To find a crystal with a band gap of 0.96 eV (within 0.10 eV) among 15 crystals that contain tin, I ran HSE06@PBE calculations in GPAW 26.7.0, one candidate after another. The structures had already been relaxed with r2SCAN before any of these calculations.

We already have the mean atomic mass for all of them, as listed here.

\begin{tabular}{lrr}
\hline
candidate & structure & mean atomic mass (u) \\
\hline
CaSn2PbO6 & Fm-3m & 58.07 \\
Li2MgSnS4 & Pc & 35.64 \\
Si2GeSn3N8 & Pm & 42.64 \\
Ag2WSnO6 & R-3 & 61.43 \\
MgAl2SnO6 & R32 & 29.30 \\
Ba3HfSn2O9 & P4/mmm & 64.79 \\
Ge5SnN8 & R-3m & 42.42 \\
Na2SnAs2 & Ibam & 62.91 \\
SnS2O6 & Pa-3 & 30.98 \\
K2GeSnI6 & Pm & 103.09 \\
SiGe2Sn & I-42d & 73.01 \\
Si2Ge3Sn & Cc & 65.46 \\
BaSn2PbO6 & P4/mmm & 67.79 \\
SnH5CI3N2 & Amm2 & 45.37 \\
Zr3Sn3N8 & R3 & 52.99 \\
\hline
\end{tabular}

Among crystals that contain tin, a higher mean atomic mass usually goes with a smaller band gap, at least in earlier results. That steered which candidates I picked.

I started with Li2MgSnS4, which came out at 3.61 eV.

That is too high, so the next candidate had a higher mean atomic mass: SiGe2Sn, at 73.01 u. It gave 0.97 eV.

So this is the crystal in question, and the search ended after two runs.